## Finding the biaxial strain in the (010) plane at which AlAgPt2Mo12 (P2/m) reaches a target volume per atom

In this protocol the biaxial strain in the (010) plane is varied until the volume per atom of AlAgPt2Mo12 (P2/m), calculated with SCAN in VASP 6.6.1, matches 15.12 Å³ within 0.03 Å³. Only the settings -3, -2, -1 and 0 % are admissible in the runs, which means that the search proceeds over these values alone.

The search opens with a run at 0 %, which gives 15.33 Å³.

As the current result is too high and stretching a crystal usually gives it more volume, the search continues on the side this indicates, with -2 %. That run gives 14.93 Å³.

Fitting a straight line to the last two results suggests a setting of about -1.1 %. The run at -1 %, which is closest to this estimate, gives 15.12 Å³.

Since this falls inside the tolerance, the search ends, after three runs in total.